Among 12 crystals of space group Cmmm, we seek one with a formation energy of -0.292 eV/atom (within 0.060 eV/atom). Candidates are calculated singly, with PBEsol in SIESTA, until one meets this. For each candidate, the mean nearest-neighbour distance is already known from previous calculations. These values are collected below.

```
candidate  mean nearest-neighbour distance (Å)
MgHg3O4                                   2.24
Nb2V2CN3                                  2.11
CrNF                                      1.91
PtRuS4                                    2.33
ScSbO4                                    2.03
Cu2SnSb                                   2.91
Ta2S5                                     2.37
Ni3PtGe4                                  2.58
InCu2Sn                                   2.88
SrAgAu4                                   2.88
Fe2Ni2N                                   1.89
NiCu3                                     2.49
```

Among crystals of space group Cmmm, a larger mean nearest-neighbour distance has mostly gone together with a higher formation energy in earlier results, and this is used to choose among the candidates.

For the first candidate, Nb2V2CN3, the formation energy comes out at -1.176 eV/atom. Since the value falls short of the target, the next candidate should have a larger mean nearest-neighbour distance. This is Ni3PtGe4, at 2.58 Å, which yields -0.093 eV/atom. The last two results, taken on a straight line, point to a mean nearest-neighbour distance of about 2.49 Å. We therefore take NiCu3, whose mean nearest-neighbour distance of 2.49 Å is nearest, and obtain 0.014 eV/atom. Contrary to the rule of thumb, NiCu3 takes us further from the target. Clearly mean nearest-neighbour distance is not the only factor, and we continue. As the result lies above the target, the next choice is PtRuS4, with a smaller mean nearest-neighbour distance of 2.33 Å. It gives -0.256 eV/atom. The result fits the target, so this is the crystal in question. In all, four runs were made.